Among 9 crystals of three elements, we searched for one with a maximum lasting d-shell moment of 1.4 μB, within 0.2 μB, calculating one candidate at a time with w2dynamics at the PBEsol+DMFT level. All calculations were carried out on structures that had been relaxed beforehand using PBEsol. The calculations assume a paramagnet at 600 K.

The maximum instantaneous d-shell moment of each candidate is known from earlier calculations and is listed in the following table.

```
candidate           max. instantaneous moment of a d shell (μB)
Mn2FeNi (P2/m)                                             2.48
MnRh2Si (I4/mmm)                                           3.89
FeSiGe (I4/mmm)                                            1.63
TiMnF6 (R-3)                                               4.90
MnCN2 (P-6m2)                                              4.76
MnCoF6 (R-3)                                               3.08
TiIn3C3 (P6_3/mmc)                                         1.54
MnAl2Si (P6_3/mmc)                                         1.82
LaMnGe (P4/nmm)                                            3.00
```

In earlier results for crystals of three elements, crystals with a larger maximum instantaneous d-shell moment mostly had a larger maximum lasting d-shell moment as well, which guides the selection here.

Calculated first, FeSiGe has a maximum lasting d-shell moment of 0.3 μB.

The value lies below the target, and the next candidate, Mn2FeNi, has a larger maximum instantaneous d-shell moment of 2.48 μB. It yields 1.5 μB.

As this value agrees with 1.4 μB within the tolerance, this is the crystal sought, and the search ends here.